## Debye temperature of crystals of space group Fm-3m: locating a target value

Among 11 crystals of space group Fm-3m, we look for one with a Debye temperature of 416.76 K, to within 20.00 K. Candidates are calculated one after another with r2SCAN in VASP 6.6.1. The candidates, with their known mean atomic mass:

\begin{tabular}{lr}
\hline
candidate & mean atomic mass (u) \\
\hline
Cs2HfI6 & 134 \\
Ca6SiSnN2 & 42 \\
Rb2TiCl6 & 48 \\
K2ReI6 & 114 \\
Ba6GeSnO2 & 105 \\
W3Mo & 162 \\
Cs2AgSbBr6 & 97 \\
Cs2AgAsBr6 & 93 \\
Rb2NbBiO6 & 57 \\
Cs2AgBiBr6 & 106 \\
NbAlPb2O6 & 63 \\
\hline
\end{tabular}

The choice is guided by earlier results for crystals of space group Fm-3m: in these, a higher mean atomic mass mostly comes with a lower Debye temperature.

We start with Cs2AgAsBr6. The result is 166.17 K. Since the value is below the target, we move to a lower mean atomic mass and take Ca6SiSnN2, whose mean atomic mass is 42 u. The result is 421.08 K. The result is within the tolerance, so this is the crystal that was looked for.